Among 14 films that contain copper, we look for one with a work function of 4.55 eV, within 0.05 eV, calculating each candidate separately with r2SCAN in VASP.

Earlier calculations give the mean nearest-neighbour distance for every candidate, as shown in the table.

| candidate | crystal structure | film | mean nearest-neighbour distance (Å) |
|---|---|---|---|
| Al3CoNiCu(010) | Amm2 | 8.2 Å | 2.44 |
| Ni2Cu5(100) | C2/m | 8.2 Å | 2.45 |
| Al3Cu(111) | Cu3Au type | 4.5 Å | 2.71 |
| Zr2Cu(110) | I4/mmm | 6.8 Å | 2.74 |
| Ti2Cu(001) | I4/mmm | 15.9 Å | 2.68 |
| NiCu2Ag(110) | P4mm | 3.8 Å | 2.42 |
| Al3NiCu(11-20) | P-3m1 | 8.1 Å | 2.41 |
| Cu2Pt(010) | P2_1/m | 6.7 Å | 2.51 |
| CuS2(001) | Pa-3 | 8.6 Å | 2.15 |
| AlCuRu(110) | half-Heusler | 4.0 Å | 2.42 |
| CuAsS(010) | Pnma | 7.5 Å | 2.24 |
| CuO(101) | P4_2/mmc | 12.6 Å | 1.89 |
| CuIr(11-20) | R-3m | 5.3 Å | 2.50 |
| TiAlCoCu(110) | Pmm2 | 8.7 Å | 2.40 |

Earlier results for films that contain copper show that those with a larger mean nearest-neighbour distance mostly have a smaller work function. This guides the choice of candidates.

We start with CuAsS(010), which gives 5.18 eV.

Since the value is too high, we turn to Cu2Pt(010), with a larger mean nearest-neighbour distance of 2.51 Å. The result is 4.58 eV.

This crystal is the one that was looked for, and the search ends here.